The question is which of 14 crystals that contain germanium has an effective electron mass of 0.584 mₑ, within 0.020 mₑ. To answer it, the effective electron mass is calculated with GLLB-SC in GPAW, one candidate after the other. These calculations start from structures that had already been relaxed with rev-vdW-DF2.

For each candidate, the minimum direct gap is already available from earlier calculations.

```
candidate    structure  minimum direct gap (eV)
Ge8Se7S             Pm                    1.345
Ge4Se3S             Pm                    1.643
GeO             Cmc2_1                    3.630
SrGeCl4         P4/nmm                    4.883
CdGe2I6          P-3m1                    3.121
GeSiO3             R-3                    5.574
GeBi3SbTe7        P3m1                    0.714
Ge7SnSe6S2          Pm                    1.475
Ge8Se7S             Cm                    1.557
Ge2NF             Aem2                    1.594
MgGeO2            Pnma                    2.420
Ge2NCl          Pmn2_1                    1.593
GeBi2Sb2Se7      P-3m1                    0.431
GeSnO2          Cmc2_1                    3.334
```

For crystals that contain germanium, earlier results suggest that the minimum direct gap and the effective electron mass tend to rise together. Candidates with a larger minimum direct gap are therefore expected to have a larger effective electron mass.

The first candidate is GeBi3SbTe7, and its effective electron mass comes out as 0.138 mₑ.

The result lies below the target. The next candidate therefore has a larger minimum direct gap: GeSnO2, at 3.334 eV, which gives 0.448 mₑ.

A linear estimate based on the last two results points to a minimum direct gap of about 4.483 eV, and SrGeCl4, the nearest remaining candidate at 4.883 eV, yields 0.596 mₑ.

This crystal is the one that was looked for, and the search ends here.